## ScN (rock salt) and share of Sc replaced by In: a step-by-step search for a wanted volume per atom

Our question is at what share of Sc replaced by In the volume per atom of ScN (rock salt) reaches 11.50 Å³, allowing a tolerance of 0.08 Å³. To answer it, we run calculations with PET-OMat-S in UPET. Only 0, 25, 50, 75 and 100 % are available as settings for the runs, and any answer must be chosen from among them.

A first run at 100 % gives us 13.10 Å³.

Since the first run sat at the edge of the available settings and its value was too high, all remaining candidates lie on one side. Of these, 75 % comes next, and it gives 12.71 Å³.

That step helped, though not enough. Going further, to 50 %, we get 12.33 Å³.

The value moved toward the target without reaching it, so we take a further step to 25 %. The result is 11.94 Å³.

The last step went in the right direction but not far enough, so we continue further to 0 %. This gives 11.53 Å³.

This is close enough to 11.50 Å³ to count as a match, so no further runs are needed. In total we made five runs.

Before moving on, let us collect the runs we have just described in one table, keeping the order in which they were done.

| share replaced (%) | volume per atom (Å³) |
|---|---|
| 100 | 13.10 |
| 75 | 12.71 |
| 50 | 12.33 |
| 25 | 11.94 |
| 0 | 11.53 |